The task is to find, among 9 crystals that contain titanium, one with a band gap of 1.3 eV to within 0.1 eV. I run SCAN in GPAW 26.7.0 for one candidate after another. The table gives the mean nearest-neighbour distance of each candidate, taken from earlier calculations.

| candidate | structure | mean nearest-neighbour distance (Å) |
|---|---|---|
| KTiCuN2 | P-4m2 | 2.1719 |
| TiIrSb | half-Heusler | 2.6344 |
| TiNiGe | half-Heusler | 2.4217 |
| TiNiSi | half-Heusler | 2.3942 |
| TiCoSb | half-Heusler | 2.5191 |
| PbTiO3 | P4mm | 1.9835 |
| TiTaRu2 | Heusler | 2.6866 |
| TiNiSn | half-Heusler | 2.5437 |
| Ti2CuPt | P4mm | 2.6080 |

The choice follows what earlier results show for crystals that contain titanium, namely that the band gap tends to fall as the mean nearest-neighbour distance rises. I start with Ti2CuPt, which gives 0.0 eV. The result is below the target. Next is KTiCuN2, with a smaller mean nearest-neighbour distance of 2.1719 Å, which gives 1.2 eV. This crystal meets the target, and I end the search.